A target maximum zone-centre phonon frequency without LO shift among crystals that contain zinc

We now seek, among 13 crystals that contain zinc, a crystal with a maximum zone-centre phonon frequency without LO shift of 1043 cm⁻¹, allowing 20 cm⁻¹. The maximum zone-centre phonon frequency without LO shift is obtained with r2SCAN+D3(BJ) in the unnamed code for one candidate after another.

For each candidate, the mean nearest-neighbour distance is already known from previous calculations, and the table below gathers them.

| candidate | mean nearest-neighbour distance (Å) |
|---|---|
| ZnSiN2 (P3m1) | 1.77 |
| ZnSnSe2 (R3m) | 2.54 |
| NaScZn4N4 (P2/m) | 2.06 |
| ZnCu2SiS4 (Pmn2_1) | 2.19 |
| HfZnO3 (R-3) | 2.03 |
| ZnGaIn3CdO8 (R3m) | 2.06 |
| ZnSn3O4 (I4mm) | 2.07 |
| ZnCdCl4 (C2/m) | 2.50 |
| Zn2SeS (P3m1) | 2.35 |
| ZnGeP2 (I-42d) | 2.33 |
| Zn4CdSe4S (Imm2) | 2.43 |
| MgZnO2 (Pmc2_1) | 1.96 |
| Zn2SiGeSe6 (R3) | 2.40 |

Among crystals that contain zinc, a larger mean nearest-neighbour distance has mostly gone together with a lower maximum zone-centre phonon frequency without LO shift in earlier results, and the search makes use of this.

We begin with Zn2SeS and obtain 339 cm⁻¹. To bring the value up, we move to a smaller mean nearest-neighbour distance and take ZnSiN2, at 1.77 Å. The calculation gives 1034 cm⁻¹. Its result lies within the tolerance of the target, so this is the crystal sought, found after two runs.